At which pressure does the lattice parameter a of Re (hcp) reach 2.755 Å, within 0.001 Å? Calculations with r2SCAN in VASP 6.6.1 answer this. No settings other than 0, 2.5, 5 and 10 GPa are available for runs.

The first run, at 0 GPa, gives 2.757 Å. The current value is too high. It is known that pressure usually shortens the lattice parameters. The next setting is therefore 2.5 GPa, giving 2.751 Å. No setting meets the tolerance. The target of 2.755 Å lies between the results for the neighbouring settings 0 GPa and 2.5 GPa, but neither is close enough. The closer is 0 GPa, with 2.757 Å. A straight line between the two reaches the target at about 0.8 GPa.